### Adjusting biaxial strain in the (0001) plane to reach a set mean nearest-neighbour distance for AlGa2N3 (P3m1)

For AlGa2N3 (P3m1), the biaxial strain in the (0001) plane that gives a mean nearest-neighbour distance of 1.9358 Å, within 0.0009 Å, is sought here with PBEsol in ABINIT. The accessible settings are limited to 0, +1, +2 and +3 %, and no intermediate values can be run.

At 0 %, the first run gives 1.9184 Å. Because stretching a crystal usually moves its atoms apart, a value that is too low indicates which side to search next. The choice is +1 %, giving 1.9267 Å. The last two runs, joined by a straight line, put the target near +2.1 %. +2 % is the closest available setting and gives 1.9324 Å. Next, a linear estimate through the last two runs gives about +2.6 %, so the run is made at +3 %, the nearest available. It gives 1.9360 Å. The search is complete, since this value is within the tolerance.